K2SnBr6 (Fm-3m): biaxial strain in the (001) plane required for a specified volume per atom

Target: a volume per atom of 32.593 Å³ for K2SnBr6 (Fm-3m), within 0.030 Å³. Setting varied: biaxial strain in the (001) plane. Each run is calculated with PBEsol in VASP 6.6.1. The set of permitted settings is limited to -0.75, 0, +0.75 and +1.5 %.

A first calculation at 0 % gives 32.401 Å³. The current value is too low. Since stretching a crystal usually gives it more volume, the next run uses +1.5 %, which gives 32.804 Å³.

Drawing a straight line through the last two results puts the target near +0.71 %. The next run uses +0.75 % and gives 32.609 Å³. That lies within the tolerance, which ends the search.